# Finding the biaxial strain in the (11-20) plane that gives RbYS2 (R-3m) a target volume per atom

I wanted to find the biaxial strain in the (11-20) plane at which RbYS2 (R-3m) has a volume per atom of 25.7 Å³, give or take 0.1 Å³, and used PET-OMAD-S in UPET to get there. I can only run the calculations at -2, -1, 0, +1 and +2 %, so the answer has to come from one of those settings.

At 0 % the first calculation gives 26.4 Å³.

At this point the value is too high. Since stretching a crystal usually gives it more volume, I moved to -2 %, which gave 25.7 Å³.

That falls inside the tolerance, and the search took two runs in total.